Among 13 point defects in crystals that contain molybdenum, I looked for one with a change in volume per atom of −1.6 % within 0.2 %, calculating the change in volume per atom with PBE+D3(BJ) in the unnamed code for one candidate at a time. Table 1 lists the distance to the site's neighbours of each candidate, taken from earlier calculations.

| candidate | crystal structure | defect | mean distance to neighbours (Å) |
|---|---|---|---|
| Mo3TeSeS4 | Cm | Br-doped, cell of 45 atoms | 2.57 |
| Mo4Te3S5 | P3m1 | Ta-doped, cell of 48 atoms | 2.74 |
| NbMoSe4 | Pmma | As-doped, cell of 24 atoms | 2.59 |
| WMoSe2S2 | P3m1 | Fe-doped, cell of 24 atoms | 2.40 |
| WMoTe4 | P2_1/m | 12.5% P | 2.48 |
| MoSeS | R3m | As-doped, −3% biaxial strain in the (0001) plane, cell of 36 atoms | 2.51 |
| NbWMo2S8 | Cm | P-doped, cell of 24 atoms | 2.43 |
| TiPdMoS6 | Cm | Se-doped, cell of 27 atoms | 2.63 |
| W3MoTe4S4 | Pm | As-doped, cell of 24 atoms | 2.53 |
| Mo4Se5S3 | Cm | Sb-doped, cell of 24 atoms | 2.65 |
| TaMoS4 | P-6m2 | W-doped, cell of 24 atoms | 2.42 |
| WMoS4 | P-3m1 | Re-doped, cell of 48 atoms | 2.39 |
| ReMo3S8 | Pmm2 | Bi-doped, cell of 24 atoms | 2.62 |

For point defects in crystals that contain molybdenum, previous results indicate that the change in volume per atom is mostly larger when the distance to the site's neighbours is larger. This guided my selection.

1. The search opened with WMoTe4 with 12.5% P, which yielded −3.2 %.
2. With the result too low, I selected Br-doped Mo3TeSeS4, which has a larger distance to the site's neighbours of 2.57 Å. It yielded 0.8 %.
3. Drawing a straight line through the two most recent points, I expect the target at a distance to the site's neighbours of roughly 2.52 Å. I therefore calculated As-doped W3MoTe4S4, whose distance to the site's neighbours of 2.53 Å is the closest left, and obtained −0.2 %.
4. A straight line through the last two results puts the target at a distance to the site's neighbours of about 2.47 Å. Of the remaining candidates, As-doped MoSeS comes closest, at 2.51 Å, and it gave −1.5 %.

The crystal thus meets the criterion, and the search was complete after four runs.